At which share of In replaced by Al does Ga3InN4 (P3m1) have a lattice parameter c of 10.72 Å, within 0.02 Å? The calculations below, done with PBEsol in VASP 6.6.1, answer this. The setup allows runs at 0, 33.3, 66.7 and 100 % and at no other settings.

The first run, at 33.3 %, gives 10.53 Å.

The value lies below the target. To learn which way to go, a second run was made at 66.7 %, giving 10.39 Å.

The last step increased the distance to the target. At 0 %, on the other side, the result is 10.71 Å.

This meets the target of 10.72 Å within the tolerance, and the search stops after three runs.

Here are the runs, in the order in which they were made:

```
share replaced (%)  c (Å)
33.3                10.53
66.7                10.39
0                   10.71
```